The share of Te replaced by Se required for a chosen lattice parameter b in Te (P3_121)

The problem is to find the share of Te replaced by Se at which the lattice parameter b of Te (P3_121) reaches 4.02 Å, within 0.02 Å. Calculations with PET-OMAD-S in UPET are used to answer it. Runs may be carried out at 0, 16.7, 50, 83.3 and 100 %, and at no other settings.

We begin at 83.3 %, which yields 4.06 Å. Because the value is too high and its dependence on the setting is not yet known, a second run follows at 16.7 %. It gives 4.26 Å. A straight line through the last two runs reaches the target at about 97 %. The nearest available setting is 100 %, which gives 4.02 Å. This value is close enough to 4.02 Å, and the search is complete after three runs.